# Adjustment of the mean nearest-neighbour distance of Fe4Co3Ni (Cmmm) through the biaxial strain in the (001) plane

For Fe4Co3Ni (Cmmm), the biaxial strain in the (001) plane is sought at which a mean nearest-neighbour distance of 2.4566 Å is obtained, with a tolerance of 0.0020 Å. All runs were carried out with MEAM in LAMMPS 22 Jul 2025. The set of settings for which runs are possible is limited to -1.5, -1, -0.5 and 0 %.

The search is started at 0 %, which yields 2.4666 Å. It is known that stretching a crystal usually moves its atoms apart. With the value so far too high, −1 % was therefore calculated next, giving 2.4441 Å. A linear estimate from the last two runs places the target at about −0.44 %. The calculation is therefore performed at −0.5 %, the closest available setting, and yields 2.4564 Å. This result meets the target within the tolerance. The search was accordingly concluded, three runs having been made in all.